To find which of 8 films with (001) faces that contain selenium reaches an ionisation energy of 4.945 eV within 0.070 eV, candidates are calculated in turn with r2SCAN in VASP. The calculations start from structures that had previously been relaxed with PBEsol. For each candidate, the band gap has been computed before. The following table lists these values.

| candidate | crystal structure | film | band gap (eV) |
|---|---|---|---|
| Ca3Mo3Se4O8(001) | – | 8 Å, Se at the surface | 1.162 |
| ZrGeSeO3(001) | – | 10 Å, Se at the surface | 0.625 |
| Ti3Se2O4(001) | – | 7 Å, Se at the surface | 0.828 |
| Pb3SeS2(001) | Immm | 19.0 Å | 0.311 |
| Hf2SeO3(001) | – | 10 Å, Se at the surface | 2.573 |
| RuSe2(001) | Pa-3 | 8.9 Å | 0.770 |
| Ti2SeO3(001) | – | 9 Å, Se at the surface | 1.935 |
| Si5Se2O8(001) | – | 9 Å, Se at the surface | 2.864 |

In earlier results for films with (001) faces that contain selenium, candidates with a larger band gap have mostly had a higher ionisation energy. This is used here to narrow the choice.

The first calculation, for Si5Se2O8(001), yields an ionisation energy of 6.774 eV.

Since the last result is too high, Ti3Se2O4(001) is chosen next for its smaller band gap of 0.828 eV. The calculation gives 6.427 eV.

The result lies above the target, so the next choice is Pb3SeS2(001), with a smaller band gap of 0.311 eV. This gives 4.308 eV.

Joining the last two results with a straight line points to a band gap of about 0.466 eV. Among those still untried, ZrGeSeO3(001) (0.625 eV) is nearest, and its result is 5.066 eV.

After four runs, the search ends without a match. The results so far, taken together with the rule that guided the search, indicate that the wanted crystal should have a band gap between 0.311 eV and 0.625 eV. None of the untried candidates falls in that range, however. The closest result was that of ZrGeSeO3(001), at 5.066 eV.